Calculations with SIESTA 5.4.2 at the AM05 level are used to find the biaxial strain in the (001) plane at which LiGa2Pd (Heusler) has a density of 7.39 g/cm³ ± 0.01 g/cm³. Runs exist for 0, +0.8, +1.6 and +2.4 % only. Other settings are not covered.

Starting value: 7.36 g/cm³ at +1.6 %. The current value is too low. Since stretching a crystal usually lowers its density, the next setting is +0.8 %, which gives 7.39 g/cm³. The result matches 7.39 g/cm³ within the tolerance. The search ends after two runs.